# Finding the pressure at which Ta2MoO8 (Cmm2) reaches a wanted band gap

We look for the pressure at which Ta2MoO8 (Cmm2) has a band gap of 1.589 eV (to within 0.009 eV), using r2SCAN in VASP 6.6.1. Runs can be performed at 0, 5, 10 and 15 GPa, but not at any intermediate setting.

Our first run is at 15 GPa and gives 1.771 eV. The first run used an end setting of the range and gave a value that is too high, so only settings on one side remain. We therefore continue with 10 GPa, which gives 1.702 eV. Fitting a straight line to the last two runs gives about 1.8 GPa. Running at 0 GPa, the nearest setting, yields 1.585 eV. That result meets the target of 1.589 eV within the tolerance, and we stop after three runs.